Finding a crystal of the desired effective hole mass among crystals of four elements

We looked for a crystal with an effective hole mass of 0.38 mₑ, within 0.06 mₑ, among 11 crystals of four elements. Each candidate was calculated in turn with r2SCAN in GPAW 26.7.0. Earlier calculations had already given the minimum direct gap for every candidate. These values are collected below.

```
candidate    structure  minimum direct gap (eV)
HfSi2GeO8         Immm                    3.249
NaLiSiH6         F-43m                    2.515
ZnCdHg2Te4        Pmm2                    0.439
ZnCd3Te2Se2       Amm2                    0.917
MgTi2ZnO6         C2/c                    4.101
SrCaSn2O6        Fm-3m                    2.528
HfAl2PbO6       P4/mmm                    3.442
AlIn2SbAs2       I-4m2                    0.475
Ba3SrTi2O8        Amm2                    2.364
ZnCd5Se3S3        P3m1                    1.143
Mg3Zn2CdTe6         Pm                    1.782
```

The selection was guided by earlier results for crystals of four elements, in which the effective hole mass was mostly larger where the minimum direct gap was larger.

1. For Ba3SrTi2O8, the first candidate, the effective hole mass was 1.56 mₑ.
2. Since the result was too high, the search moved to ZnCd5Se3S3, a crystal with a smaller minimum direct gap of 1.143 eV. Its value was 0.33 mₑ.

This crystal was therefore the one sought, and the search ended after two runs.